## Target minimum direct gap in crystals of three elements: candidate search

Search among 9 crystals of three elements for a minimum direct gap of 0.6 eV, within 0.1 eV. Method: AM05 in Elk 10.4.9, one candidate per run. All crystal structures come from a prior relaxation with PBEsol. Candidates and their known mean atomic mass:

```
candidate  structure  mean atomic mass (u)
Al2BP3         I-4m2                 26.28
ScGaN2          P3m1                 35.67
Ag2PdBr4      P4/mmm                 91.68
NaNbO3          P4mm                 32.78
BaTiO3          Amm2                 46.64
Pb3SeS2         Immm                127.45
Al2SbAs        P-4m2                 62.66
TiSnO3          P4mm                 42.91
Cd2TeSe          R3m                107.85
```

For crystals of three elements, earlier results indicate that minimum direct gaps mostly fall as mean atomic masses rise. Candidates are chosen accordingly.

The search begins with BaTiO3, which gives 2.5 eV.

Above target. Cd2TeSe, whose mean atomic mass is higher at 107.85 u, gives 0.2 eV.

A straight line through the last two results puts the target at a mean atomic mass of about 97.20 u. Nearest among those left: Ag2PdBr4 (91.68 u), giving 0.6 eV.

This crystal matches the target of 0.6 eV. The search ends after three runs.